Crystals that contain oxygen selected by their effective hole mass

The aim is to find, among 16 crystals that contain oxygen, a crystal with an effective hole mass of 2.798 mₑ, allowing 0.080 mₑ. Calculations with MS2 in GPAW 26.7.0 are done for one candidate after another. Before these calculations, the crystal structures had been relaxed with PBE. As a starting point, the following table gives the band gap of each candidate, taken from earlier calculations.

| candidate | band gap (eV) |
|---|---|
| Ga2Ge2O7 (Fd-3m) | 0.84 |
| ZrTi2SnO8 (Imm2) | 2.22 |
| Li2TaNbO6 (C2) | 4.09 |
| NaLiTaNbO6 (R3) | 3.48 |
| TiSiO4 (Cmmm) | 1.48 |
| TiGeO3 (Amm2) | 2.30 |
| Ba2TiPbO6 (Amm2) | 0.76 |
| ZrHfGe2O8 (I-4m2) | 4.46 |
| MgCdSn2O6 (R3) | 1.83 |
| Sr3CaPtO6 (R-3c) | 2.71 |
| InCu7O4 (C2/m) | 0.48 |
| ZrHfSiGeO8 (I-4m2) | 4.99 |
| In2Ge2O7 (Fd-3m) | 1.28 |
| LiAlSiGeO6 (C2) | 4.44 |
| Si3SnO8 (Immm) | 3.77 |
| HfTi2SnO8 (Imm2) | 2.22 |

For crystals that contain oxygen, earlier results indicate that the effective hole mass is mostly larger where the band gap is larger. This relation helps in choosing which candidate to try.

The first candidate is Li2TaNbO6, and its effective hole mass comes out as 1.587 mₑ.

Being below the target, this result leads us to ZrHfSiGeO8, which has a larger band gap of 4.99 eV. The calculation returns 2.760 mₑ.

The search thus ends with this crystal, which matches the target of 2.798 mₑ within the tolerance. In total it took two runs.